Using r2SCAN in the unnamed code, we vary the thickness of a film with (100) faces for BaLi2GeS4 (I-42m) until its minimum direct gap comes to 2.60 eV, within 0.03 eV. Only the settings 6.7, 10, 13.4 and 16.7 Å are available for runs.

Our first run is at 10 Å. It yields 2.71 eV. The result lies too high. A single run shows no direction, so we add one at 6.7 Å, giving 3.14 eV.

The result moved further from the target. Going the other way, to 13.4 Å, gives 2.61 eV. This meets the target of 2.60 eV within the tolerance, so no further runs are needed. In total the search took three runs.